The task is to find the pressure at which SiGePb2C4 (P3m1) has a lattice parameter c of 11.5414 Å, within 0.0060 Å, using MACE-MPA-0 calculations in MACE. Runs are possible at 0, 5, 10 and 15 GPa, and at no other settings.

At 0 GPa, the starting point, the result is 11.6441 Å. The result so far is too high, and physics points the way: pressure usually shortens the lattice parameters. Moving accordingly to 10 GPa gives 11.5423 Å. Close enough: the search is complete.